Worked example: a target minimum direct gap among crystals of space group C2

Task: search 9 crystals of space group C2 for a minimum direct gap of 1.62 eV within 0.10 eV, running PBEsol in the unnamed plane-wave code for one candidate at a time. Below, formation energy for each candidate, taken from earlier calculations.

| candidate | formation energy (eV/atom) |
|---|---|
| Zn6TeS5 | −0.7301 |
| ScPSe2S2 | −0.7698 |
| Cd2Ge2AsP3 | −0.0863 |
| AlGaCu2Se2S2 | −0.6223 |
| Zn5Te2S3 | −0.6217 |
| Li4GeCO6 | −1.9069 |
| ZrSi5Ge6 | 0.1724 |
| ZnSi2GeO7 | −2.2529 |
| Al2Ag2SeS3 | −0.7162 |

Earlier results for crystals of space group C2 show that a higher formation energy mostly goes with a smaller minimum direct gap. This guides the choice.

We start with Cd2Ge2AsP3: 0.52 eV. The result is below the target, so we move to a lower formation energy and take Al2Ag2SeS3, at −0.7162 eV/atom. Result: 1.62 eV. This is the one looked for. It agrees with 1.62 eV within the tolerance.